## Minimum direct gap of crystals that contain zinc: screening for a target value

Task: among 12 crystals that contain zinc, find one with a minimum direct gap of 5.026 eV ± 0.090 eV. Candidates are calculated one by one with HSE06 in the unnamed code.

The formation energy of each candidate, taken from earlier calculations, is listed below.

| candidate | structure | formation energy (eV/atom) |
|---|---|---|
| ZnWN2 | P6_3/mmc | −0.315 |
| SrZn2O3 | Cmmm | −1.725 |
| HfTiZn2O6 | R3 | −2.606 |
| Zn6SeS5 | P-62m | −0.616 |
| Mg2ZnSe2S | Cmc2_1 | −1.269 |
| HfZnCu2Se4 | I-4 | −0.797 |
| ScZnAsSe | R3m | −0.962 |
| ZnSe | R3m | −0.871 |
| ZnGeSe3 | R-3 | −0.317 |
| ZnMoO4 | P2/c | −1.794 |
| ZnGa2CdCu2S6 | P1 | −0.756 |
| ZnP2 | Pna2_1 | −0.324 |

The selection was guided by earlier results for crystals that contain zinc, according to which those with a higher formation energy mostly have a smaller minimum direct gap.

The first candidate is ZnP2. Its minimum direct gap comes out as 2.562 eV.

Since the result is too low, ZnMoO4 follows, its formation energy being lower at −1.794 eV/atom. It gives 3.771 eV.

Too low. Next is HfTiZn2O6, whose formation energy is lower (−2.606 eV/atom). Result: 5.020 eV.

This crystal is the one sought, and the search ends here.